We look for a crystal among 10 crystals of the Cu3Au type with a density of 2.932 g/cm³, to within 0.400 g/cm³. Each candidate is calculated separately, using LDA in VASP. For every candidate, the mean atomic mass is known beforehand and given below.

```
candidate,mean atomic mass (u)
Ni3Si,51.0
Ni3Ge,62.2
SrBi3,178.6
Rb3Cd,92.2
MgAu3,153.8
AlPt3,153.1
Cd3Re,130.9
HfOs3,187.3
HfH3,45.4
TiPd3,91.8
```

The search is guided by a trend seen in earlier results for crystals of the Cu3Au type. Those with a higher mean atomic mass mostly also have a higher density.

The search begins with SrBi3, whose density is 9.842 g/cm³. Since the value is too high, we pick Rb3Cd, whose mean atomic mass is lower at 92.2 u. The calculation gives 3.027 g/cm³. This crystal therefore meets the target of 2.932 g/cm³, and the search is complete after two runs.